**Effective hole mass of GaN (wurtzite) as a function of share of Ga replaced by Al**

For GaN (wurtzite), the share of Ga replaced by Al is sought that gives an effective hole mass of 0.385 mₑ to within 0.010 mₑ. Each setting is evaluated with PBE in VASP. Because the runs were restricted to 0, 16.7, 50, 83.3 and 100 %, intermediate settings are not considered here.

Starting at 100 %, the calculation returns 0.656 mₑ.

Because the opening run at the extreme end of the range already produced a value above the target, the search could move in one direction only. At 50 % the result was 0.593 mₑ.

The direction of the last step was correct, but the target was not reached. Continuing to 16.7 % gives 0.455 mₑ.

Since the last step did not go far enough, the setting is moved further in the same direction, to 0 %, where the result is 0.382 mₑ.

The result is close enough to the target value of 0.385 mₑ, so the search ends after four runs.